To find the thickness of a film with (110) faces at which InN (zinc blende) has an ionisation energy of 5.297 eV (within 0.010 eV), calculations were run with PBEsol using Quantum ESPRESSO 7.5. The settings covered by the runs are 3.5, 7, 10.6 and 14.1 Å. No other settings can be checked with this data.

Starting at 14.1 Å, the calculation gives 5.263 eV. The first run used a setting at one end of the available range, and its value came out too low. Only settings on one side of it remain, so the next run uses 10.6 Å. It gives 5.295 eV. This is within the tolerance, and the search ends after two runs.